Pressure required for a target lattice parameter c in Sc2AlInO6 (R3)

Calculations with PBEsol in the unnamed code were used to find the pressure at which the lattice parameter c of Sc2AlInO6 (R3) came to 13.831 Å, to within 0.010 Å. Runs were available for 0, 2, 4 and 6 GPa, and only for these.

Starting at 0 GPa, the calculation returned 13.972 Å.

It is known that pressure usually shortens the lattice parameters. With the value too high, 2 GPa was chosen next and gave 13.904 Å.

The straight line through the last two points crossed the target at about 4.1 GPa. At 4 GPa, the nearest setting, the result was 13.838 Å.

Since this met the target within the tolerance, the search was complete after three runs.